For MgCdSeS (P3m1), we searched for the pressure yielding a lattice thermal conductivity at 300 K of 7.8 W/(m K) within 0.3 W/(m K), with each run calculated at the PBEsol level in VASP 6.6.1. Runs can be carried out only at 0, 1.5, 3 and 6 GPa, with no intermediate settings.

The search starts at 0 GPa with a result of 9.0 W/(m K). With the first run placed at one end of the range of settings and its result too high, all remaining candidates lie on a single side. Among them, 3 GPa comes next, and it gives 5.8 W/(m K). A straight line through the last two runs reaches the target at about 1.1 GPa. The nearest available setting is 1.5 GPa, which gives 7.6 W/(m K). This agrees with the target of 7.8 W/(m K) within the tolerance, and the search therefore ends here.